The task: find, among 9 crystals of space group Cm, a crystal whose band gap equals 0.31 eV to within 0.04 eV. HSE03 calculations in VASP handle one candidate at a time. Before these calculations, PBE+D3(BJ) relaxes the crystal structures.

We start from the known mean atomic mass of all candidates:

| candidate | mean atomic mass (u) |
|---|---|
| W3MoSe2S6 | 83.1 |
| InSb3Te3Se3 | 110.0 |
| MgSn5O6 | 59.5 |
| GaInSe2 | 85.6 |
| AlCuI3Br | 91.9 |
| Bi3SbTe5Se | 146.6 |
| BiSb3Te3Se3 | 119.4 |
| WMoSe2S2 | 83.6 |
| Bi3SbTe6 | 151.4 |

Among crystals of space group Cm, a higher mean atomic mass mostly goes with a smaller band gap, according to earlier results. This guides our choice of candidates. We start with AlCuI3Br, which gives 1.40 eV. The value lies above the target, so the next candidate has a higher mean atomic mass: Bi3SbTe6 at 151.4 u, giving 0.35 eV. This meets the target 0.31 eV, so this crystal is the one we look for. The search ends after two runs.